Finding the share of Be replaced by Mg at which BeTe (zinc blende) reaches a set lattice parameter a

Aim of these runs: find the share of Be replaced by Mg at which the lattice parameter a of BeTe (zinc blende) comes to 6.438 Å within 0.040 Å. Method: r2SCAN, program: the unnamed code. The settings available to me are 0, 25, 75 and 100 %, and no others.

Starting point: 0 %, giving 5.657 Å.

With the first run at an end of the range and its value too low, only settings on one side remain. I tried 75 % and got 6.266 Å.

A straight line through the last two runs reaches the target at about 96 %. The nearest available setting is 100 %, which gives 6.465 Å.

This is close enough to 6.438 Å, and the search ends.